## Finding the biaxial strain in the (001) plane at which SnSiO4 (Cmmm) reaches the wanted effective hole mass

The task is to find the biaxial strain in the (001) plane at which SnSiO4 (Cmmm) has an effective hole mass of 1.30 mₑ, within 0.01 mₑ. I use PBEsol calculations in VASP for it. The available runs cover -2, -1, 0, +1 and +2 %, with nothing in between.

At 0 %, the first run comes out at 1.34 mₑ.

The value is too high. With only one run I cannot tell the direction, so I try −2 % next and get 1.30 mₑ. So −2 % does it, with 1.30 mₑ, after two runs.